# Finding the pressure at which SnSiO4 (Pmma) reaches a target lattice parameter b

Task: find the pressure that gave SnSiO4 (Pmma) a lattice parameter b of 5.689 Å, to within 0.007 Å. The calculations were done with rigid-ion Morse in LAMMPS 22 Jul 2025. Runs could be carried out only at 0, 1.5, 3, 4.5 and 6 GPa, so the search was restricted to these settings.

We began at 3 GPa and obtained 5.677 Å. At this stage the value was too low. It is known that pressure usually shortens the lattice parameters. The search therefore continued with 1.5 GPa, and the result was 5.710 Å. We found that the target of 5.689 Å fell between the results for 1.5 GPa and 3 GPa, which were adjacent settings. Neither was within the tolerance. The best available setting was therefore 3 GPa, with 5.677 Å, and a straight line between the two results suggested about 2.5 GPa.